Using PBE in Quantum ESPRESSO, I searched for the shear strain between [110] and [001] that brings the mean nearest-neighbour distance of CuPt3 (Cu3Au type) to 2.7281 Å, within 0.0020 Å. The settings are limited to 0, +1.2, +2.4 and +3.6 %, so any run has to use one of them.

I started at 0 %, which gave 2.7510 Å.

Starting from the extreme setting gave a result above the target, so there was only one direction left to go. I moved to +2.4 %, and the result was 2.7277 Å.

Since this lies within the tolerance, no further runs were needed. The search took two runs in total.